Among 12 crystals that contain mercury, one with a band gap of 1.164 eV to within 0.050 eV was sought. Candidates were calculated one at a time with HSE03 in VASP. Structural relaxation had been carried out separately with PBEsol, prior to the calculations reported here. Each candidate's mean atomic mass, known before the search, is shown below.

| candidate | structure | mean atomic mass (u) |
|---|---|---|
| Hg4Te3Se | P-4m2 | 158.02 |
| CdHgTeS | P3m1 | 118.16 |
| Hg2SeS | Cm | 128.05 |
| Mg3HgTe3S | P3m1 | 86.05 |
| MgZnHgS3 | P3m1 | 64.41 |
| HgPbTeSe | R3m | 153.59 |
| ZnCdHg2S4 | P3m1 | 88.40 |
| Zn2CdHgP2Br2 | Pmm2 | 83.19 |
| CdHgTeS | R3m | 118.16 |
| Zn2HgTe2Se | I-4m2 | 110.92 |
| HgSe | wurtzite | 139.78 |
| ZnCdHgTe3 | P3m1 | 126.86 |

In earlier results for crystals that contain mercury, a higher mean atomic mass usually came with a smaller band gap. Candidates were selected with this in mind.

Calculation starts with HgPbTeSe, which gives 0.000 eV.

Since the value is below the target, the next choice is Zn2HgTe2Se, whose mean atomic mass is lower at 110.92 u. The result is 0.930 eV.

Since the value falls short, a candidate with a lower mean atomic mass comes next. That is Mg3HgTe3S (86.05 u), which gives 1.185 eV.

This matches 1.164 eV within the tolerance, and the search ends with this crystal.